The search covers 11 crystals with the spinel structure that contain oxygen, with a shear modulus of 77.6 GPa, within 2.0 GPa, as the aim. One candidate at a time is calculated with PBEsol in VASP 6.6.1.

The following table gives, for each candidate, the formation energy obtained in earlier calculations.

```
candidate  formation energy (eV/atom)
Ag2WO4                        −1.2136
Sc2ZnO4                       −3.0015
MgIr2O4                       −1.0614
Sc2CdO4                       −2.9235
SiSn2O4                       −1.6970
HfZn2O4                       −2.2395
MgGa2O4                       −2.2482
MgCr2O4                       −2.2626
Zn2SnO4                       −1.4984
MgIn2O4                       −1.9739
Rb2MoO4                       −2.1053
```

For crystals with the spinel structure that contain oxygen, earlier results show that a higher formation energy mostly goes with a lower shear modulus, and this guides the choice.

The search starts with Ag2WO4, which gives 6.6 GPa. Since the result is too low, Sc2ZnO4 is taken next, with its lower formation energy of −3.0015 eV/atom. It gives 76.0 GPa. With this value inside the tolerance, the search is complete after two runs.